Which share of Te replaced by S gives Ga2Tl2Te3Se (Pma2) a lattice parameter a of 6.34 Å, within 0.02 Å? Runs with PBEsol in GPAW are carried out until this is settled. Only the settings 0, 33.3, 66.7, 83.3 and 100 % can be used in the calculations.

At 100 %, the calculation yields 6.24 Å. An extreme setting was tried first. Its result falls short of the target, which leaves settings on one side only. Next: 83.3 %, with 6.30 Å. According to a straight line through the last two points, the target lies at roughly 72 %. At 66.7 %, the nearest available setting, the value is 6.35 Å. Since this is within the tolerance, the search is complete.